At which biaxial strain in the (0001) plane does MgZnO2 (R3m) have a mean nearest-neighbour distance of 1.984 Å, within 0.001 Å? The calculations below, done with PET-OMat-S+D3(BJ) in UPET, answer this. Runs are possible only at 0, +1, +2 and +3 %.

At 0 %, the first run gives 1.977 Å. The value so far is too low. Since stretching a crystal usually moves its atoms apart, the next run was +2 %, which gave 1.991 Å.

From a straight line through the last two points, the target falls at about +1.0 %. At +1 %, the nearest setting, the result is 1.984 Å. This meets the target of 1.984 Å within the tolerance, and the search stops after three runs.